## The band gap as a criterion for choosing among crystals of space group Cc

This section searches 8 crystals of space group Cc for a band gap of 2.70 eV, with a tolerance of 0.10 eV. The calculations use LDA in GPAW 26.7.0 and proceed candidate by candidate. Before these calculations, the structures were relaxed with PBEsol. We know the mean atomic mass of all candidates beforehand. It is given in the table.

```
candidate    mean atomic mass (u)
SiO2                           20
BiSbTe3                       143
GaAl3As4                       56
BiSbSe3                       114
Ga2PbO4                        59
BiSbS3                         85
Al2S3                          30
MgAg2GeTeS3                    67
```

Among crystals of space group Cc, a higher mean atomic mass has in earlier results mostly gone together with a smaller band gap. The search draws on this tendency.

1. The first candidate is GaAl3As4. Its band gap comes out as 1.22 eV.
2. Since the value is too low, the next candidate should have a lower mean atomic mass. For Al2S3 (30 u), the result is 2.70 eV.

The tolerance is satisfied. The search ends with this crystal.